We look for the strain along [111] under uniaxial stress that brings the density of TiN (rock salt) to 5.44 g/cm³, within 0.01 g/cm³, using PBE calculations in CP2K. Only the settings -3.6, -2.4, -1.2 and 0 % are available for calculation.

The search opens at -2.4 % with a result of 5.41 g/cm³.

The current value is too low. It is known that stretching a crystal usually lowers its density, so the search shifts to -3.6 % and finds 5.44 g/cm³. This result lies close enough to the target of 5.44 g/cm³, and the search ends after two runs.